# A search over the pressure for a given density of NbN (NiAs type)

We wanted to find the pressure at which the density of NbN (NiAs type) came to 8.840 g/cm³, within 0.020 g/cm³, and answered this with vdW-DF-cx calculations in SIESTA. The available settings were 0, 5, 10, 15 and 20 GPa, and no calculations were made between or beyond them.

The first run, at 0 GPa, gave 8.386 g/cm³.

Given a value that was too low, and given that pressure raises the density, the search moved to 5 GPa. The calculation returned 8.513 g/cm³.

According to a straight line through the two latest points, the target lay near 17.9 GPa. A run at 20 GPa, as close to this as possible, gave 8.845 g/cm³.

The run at 20 GPa gave 8.845 g/cm³, which was within the tolerance, so the search ended there.

The runs, in the order in which they were made, were as follows.

| pressure (GPa) | density (g/cm³) |
|---|---|
| 0 | 8.386 |
| 5 | 8.513 |
| 20 | 8.845 |